We search 13 crystals that contain lead for a minimum direct gap of 2.87 eV, within 0.10 eV. Each candidate needs its own calculation. These use PBEsol in GPAW.

Previous calculations provide the mean nearest-neighbour distance for all candidates. They are listed in the following table.

```json
[
  {"candidate": "PbBr2", "structure": "rutile", "mean nearest-neighbour distance (Å)": 3.00},
  {"candidate": "MgPb2SeS2", "structure": "I4/mmm", "mean nearest-neighbour distance (Å)": 2.72},
  {"candidate": "MgPbAsP", "structure": "I2_12_12_1", "mean nearest-neighbour distance (Å)": 2.58},
  {"candidate": "Pb2SeSO6", "structure": "Pm", "mean nearest-neighbour distance (Å)": 1.81},
  {"candidate": "HfTiPb2O6", "structure": "I4mm", "mean nearest-neighbour distance (Å)": 2.06},
  {"candidate": "Ba3V4Pb3S16", "structure": "C2/m", "mean nearest-neighbour distance (Å)": 2.32},
  {"candidate": "TiSnPb2O6", "structure": "Fm-3m", "mean nearest-neighbour distance (Å)": 2.14},
  {"candidate": "Cd2PbSe3", "structure": "I-4m2", "mean nearest-neighbour distance (Å)": 2.69},
  {"candidate": "SnPbTe2", "structure": "R-3m", "mean nearest-neighbour distance (Å)": 3.16},
  {"candidate": "Cs2SnPbBr2Cl4", "structure": "I4/mmm", "mean nearest-neighbour distance (Å)": 3.02},
  {"candidate": "Ba2ZrPbO6", "structure": "Fm-3m", "mean nearest-neighbour distance (Å)": 2.26},
  {"candidate": "CsKPbH6O6", "structure": "R3", "mean nearest-neighbour distance (Å)": 1.33},
  {"candidate": "Ba3PbO4", "structure": "Amm2", "mean nearest-neighbour distance (Å)": 2.51}
]
```

Earlier data on crystals that contain lead help here. In these, the minimum direct gap is mostly smaller where the mean nearest-neighbour distance is larger. This tells us which candidate to try.

1. We start with Cs2SnPbBr2Cl4. The result is 0.79 eV.
2. The last result is too low. We therefore try Pb2SeSO6, whose mean nearest-neighbour distance of 1.81 Å is smaller. This gives 2.85 eV.

The value agrees with 2.87 eV within the tolerance. So this crystal is the one we wanted.